The task is to determine the biaxial strain in the (001) plane that brings the minimum direct gap of Na2HgO2 (I4/mmm) to 1.667 eV, allowing a deviation of 0.010 eV. Each run is a PBEsol calculation in VASP. Consider only -4.5, -3, -1.5 and 0 %, since runs at any other setting are not possible here.

At -4.5 %, the calculation yields 1.574 eV. The first value is too low, and it was obtained at an end of the range. Only one direction is left. Setting -3 % gives 1.661 eV. This lies within the tolerance, and the search ends.